## Screening films that contain germanium for a target ionisation energy

We sought, among 10 films that contain germanium, a crystal with an ionisation energy of 7.2 eV to within 0.1 eV. Candidates were calculated one after another with PBEsol using CP2K. These calculations were performed on structures relaxed earlier with r2SCAN.

For each candidate, the band gap is already available from earlier calculations and is given in the table below.

| candidate | crystal structure | film | band gap (eV) |
|---|---|---|---|
| SiGe2(001) | C2/c | 12.9 Å, H-capped | 0.783 |
| Si3Ge2(001) | C2/m | 10.7 Å, H-capped | 1.224 |
| Sc2HfGeO7(010) | Cm | 8.8 Å | 3.909 |
| TiNiGe(110) | half-Heusler | 11.9 Å | 0.162 |
| HfGeO4(010) | Cmmm | 13.3 Å | 1.416 |
| SiGeO4(001) | P-42_1m | 5.6 Å | 2.891 |
| GeSnO4(100) | I-4m2 | 3.9 Å | 2.227 |
| Si2GeSnC2(100) | I-4m2 | 3.5 Å | 0.425 |
| Ge2Sb2Te5(010) | Cm | 12.0 Å | 0.509 |
| Ge2SiN4(010) | P2_1/m | 6.0 Å | 1.385 |

Among films that contain germanium, a larger band gap has mostly been found together with a higher ionisation energy in earlier results, and the selection of candidates was guided accordingly.

For Si3Ge2(001), the first candidate, the calculation yields 4.9 eV. To raise the result, we selected a crystal with a larger band gap: GeSnO4(100), at 2.227 eV. Its calculation yields 7.5 eV. With the value above the target, the search moved to HfGeO4(010), a crystal with a smaller band gap (1.416 eV), which gives 7.3 eV. The result lies within the tolerance, and this crystal is therefore the one sought.